We seek, among 11 crystals that contain carbon, one whose Young's modulus is 134 GPa within 10 GPa, calculating the Young's modulus of one candidate at a time with MACE-MPA-0 in MACE.

For each candidate, the formation energy is already available from earlier calculations:

```
candidate          formation energy (eV/atom)
NbCrC2 (P-6m2)                        -0.0046
Hf2Ta3C5 (Cm)                         -0.2582
Hf3TiC4 (Cmmm)                        -0.9555
HfNbSiC (R3m)                         -0.6200
TaW3C2N2 (Pmm2)                       -0.2997
GeSnPb8C6 (F-43m)                      1.2084
Si3PbC4 (P3m1)                         0.2988
NbAlCO (P3m1)                         -0.9499
Ti2W3SiC6 (P-62m)                     -0.0554
HfTi2CN2 (P-3m1)                      -1.5193
HfCr5CN5 (P3m1)                       -0.4945
```

In earlier results for crystals that contain carbon, the Young's modulus is mostly lower where the formation energy is higher. This is used to select among the candidates.

First candidate: Ti2W3SiC6, with a Young's modulus of 89 GPa.

Too low, so a crystal with a lower formation energy is next: Hf2Ta3C5, with formation energy -0.2582 eV/atom. It gives 139 GPa.

Hf2Ta3C5 meets the target with 139 GPa, after two runs.